## Selection from crystals of space group P-6m2 that contain iridium by basal-plane Drude plasma energy

To find which of 10 crystals of space group P-6m2 that contain iridium reaches a basal-plane Drude plasma energy of 6.780 eV within 0.070 eV, the basal-plane Drude plasma energy is calculated for one candidate after another with PBEsol in VASP.

Previously calculated volume per atom for each candidate:

```
candidate  volume per atom (Å³)
CuIr3                     13.61
IrRu5                     13.44
FeNiIr2                   12.47
IrRu3                     13.51
CoIrRu2                   12.85
Pt3Ir                     14.87
Ir3Mo                     14.32
Ag3Ir                     15.79
Co2NiIr                   11.68
NiIrRu2                   12.93
```

Trend from earlier results, limited to crystals of space group P-6m2 that contain iridium: larger volume per atom, mostly higher basal-plane Drude plasma energy. Candidates are picked accordingly. The search starts with NiIrRu2, which gives 6.602 eV. Too low. The next choice is IrRu3, whose volume per atom is larger at 13.51 Å³. It yields 8.328 eV. To bring the value down, IrRu5 is taken next, with a smaller volume per atom of 13.44 Å³. It gives 8.292 eV. After three runs, no match was found. The results so far and the rule that guided the search place the wanted volume per atom between 12.93 Å³ and 13.44 Å³, and no untried candidate falls in that range. The closest result was that of NiIrRu2, at 6.602 eV.